At what biaxial strain in the (001) plane does NaZnAs (P4/nmm) reach a volume per atom of 19.557 Å³, within 0.030 Å³? To find out, I run calculations with PBEsol in VASP. The calculations can be set up at -2.25, -1.5, -0.75 and 0 %, and at no other settings.

First run: at 0 %, the value is 19.954 Å³. So far the result is too high. It is known that stretching a crystal usually gives it more volume. That points to -1.5 % as the next setting, and it gives 19.544 Å³. With this result inside the tolerance, the search is complete after two runs. To reach exactly 19.557 Å³, the interpolation between runs suggests about -1.452 %.